Dependence of the minimum direct gap of CsPbBr3 (cubic perovskite) on biaxial strain in the (001) plane

The aim is to find the biaxial strain in the (001) plane at which the minimum direct gap of CsPbBr3 (cubic perovskite) reaches 1.965 eV, within 0.010 eV. This is determined by calculations with HSE06@PBE in GPAW 26.7.0. Structural relaxation preceded these calculations and was performed with LDA. No settings other than -0.75, 0, +0.75 and +1.5 % are accessible to calculation.

The first run, at 0 %, gives 1.892 eV. The result falls short of the target, but one run does not indicate the direction of change. A second run at +1.5 % gives 1.967 eV. This satisfies the tolerance. In total the search comprised two runs. An interpolation between the runs gives about +1.460 % for exactly 1.965 eV.